I want the mean nearest-neighbour distance of AuPdSn8 (C222) to come to 2.8154 Å, within 0.0009 Å, and I search for the biaxial strain in the (010) plane that achieves this with PET-MAD-S 1.6 calculations in UPET. For this exercise, runs are possible at -1.6, -0.8, 0, +0.8 and +1.6 % only.

Starting at 0 %, I obtain 2.8195 Å. With the value too high, I look at what we know: stretching a crystal usually moves its atoms apart. This points me to -1.6 %, and that run gives 2.8113 Å. I fit a straight line to the last two runs and read off about -0.80 %. The run at -0.8 %, the nearest available setting, gives 2.8154 Å. The result lies within the tolerance, so I am done after three runs.

All runs from this section appear in the table below, in the same order as I made them.

| strain (%) | mean nearest-neighbour distance (Å) |
|---|---|
| 0 | 2.8195 |
| -1.6 | 2.8113 |
| -0.8 | 2.8154 |